# Dependence of the Fermi velocity of Ti (fcc) on biaxial strain in the (110) plane

This search determines the biaxial strain in the (110) plane that brings the Fermi velocity of Ti (fcc) to 3.389 ×10⁵ m/s (tolerance 0.010 ×10⁵ m/s). Each run is a PBEsol calculation in VASP 6.6.1. Runs are available only at -3, -1.5, 0, +1.5 and +3 %.

At +1.5 %, the starting point, the result is 3.498 ×10⁵ m/s.

This is too high, and one run does not show which way to go, so a second run is made at +3 %. It gives 3.391 ×10⁵ m/s.

The search ends at +3 %, where the value of 3.391 ×10⁵ m/s is within tolerance.